For ScSbTeSe2 (single layer), we look for the biaxial strain in its plane that gives a maximum zone-centre phonon frequency without LO shift of 243.5 cm⁻¹, to within 0.6 cm⁻¹. Each run is a PBE calculation in VASP. Only the settings 0, +0.5, +1 and +2 % are open to calculation, and no values in between can be tried.

The search opens with a run at 0 %, which gives 250.1 cm⁻¹. Starting at an end of the range gave a value that was too high. That leaves a single direction to search in, and the next choice is +1 %. It yields 243.9 cm⁻¹. This meets the tolerance, and no further runs are needed.